**Screening crystals of space group P6/mmm for a target basal-plane product of resistivity and mean free path**

Which of 12 crystals of space group P6/mmm has a basal-plane product of resistivity and mean free path of 10.07 ×10⁻¹⁶ Ω m², within 0.40 ×10⁻¹⁶ Ω m²? We calculate the basal-plane product of resistivity and mean free path with r2SCAN in the unnamed plane-wave code, one candidate at a time.

Earlier calculations provide the volume per atom of all candidates, listed here.

```
candidate,volume per atom (Å³)
YB2,12.145
MoB2,8.736
NiGe,13.908
TiCu2,12.985
CaCu5,14.724
VB2,7.753
NbB2,9.232
TaB2,9.115
W,16.290
CaPt5,18.127
SrGa2Pt3,18.364
ScB2,10.050
```

We can use a trend from earlier results for crystals of space group P6/mmm: those with a larger volume per atom mostly show a larger basal-plane product of resistivity and mean free path.

1. Starting with TiCu2, we obtain 10.73 ×10⁻¹⁶ Ω m².
2. The value is too high. YB2, whose volume per atom is smaller at 12.145 Å³, comes next and gives 11.19 ×10⁻¹⁶ Ω m².
3. With YB2, the result moved the wrong way. The rule of thumb is only a rough guide, and the volume per atom is not all that matters. We carry on. Because the last result is too high, the next choice is NbB2, a crystal with a smaller volume per atom (9.232 Å³). It gives 6.12 ×10⁻¹⁶ Ω m².
4. This is too low, so we move to a crystal with a larger volume per atom: ScB2, with 10.050 Å³. It gives 9.93 ×10⁻¹⁶ Ω m².

The result is within the tolerance, so this is the crystal we were looking for.